The aim here is a mean nearest-neighbour distance of 2.3541 Å for GaP (zinc blende), accurate to 0.0009 Å, and the setting to vary is the biaxial strain in the (111) plane. All runs use PBEsol in Quantum ESPRESSO. The calculations are limited to a fixed set of settings, namely -1.5, 0, +1.5 and +3 %, and no values in between are available.

We begin at +1.5 % and obtain 2.3569 Å. The value so far is too high. Since stretching a crystal usually moves its atoms apart, the next setting should lie on the side this indicates, and so we take 0 %, which gives 2.3547 Å. This is within the tolerance, and the search is complete after two runs.